The formation energy of crystals of three elements: picking a crystal that meets a target

Our goal is a crystal with a formation energy of -0.46 eV/atom, allowing 0.10 eV/atom either way. There are 8 crystals of three elements to choose from, and each calculation, done with r2SCAN in the unnamed code, covers one of them.

The table below lists the mean nearest-neighbour distance of each candidate, known from earlier calculations.

```
candidate  structure  mean nearest-neighbour distance (Å)
K4BrCl3         R-3m                               3.1728
TiSi2O6           C2                               1.6392
YAlO3         I4/mcm                               1.9641
Ta3VO10         Amm2                               1.8135
NbCu2Pt       P4/mmm                               2.6594
Si2Ge3C         P3m1                               2.1964
CoRuMo2       P4/mmm                               2.6400
SrPbO3        P6_3mc                               2.2288
```

For crystals of three elements, earlier results show the mean nearest-neighbour distance and the formation energy mostly rising together, so a larger mean nearest-neighbour distance suggests a higher formation energy. That guides our choice. As a first try we take Ta3VO10. The calculated formation energy is -2.82 eV/atom. Being below the target, the result points to a larger mean nearest-neighbour distance. For CoRuMo2 (mean nearest-neighbour distance 2.6400 Å), the calculation gave 0.15 eV/atom. Too high a result points to a smaller mean nearest-neighbour distance, and SrPbO3, at 2.2288 Å, is calculated next, yielding -1.65 eV/atom. The search ends without finding a suitable crystal. By our rule and the values computed so far, the mean nearest-neighbour distance should lie between 2.2288 Å and 2.6400 Å, yet none of the remaining candidates falls there. The closest result was for CoRuMo2, which gave 0.15 eV/atom.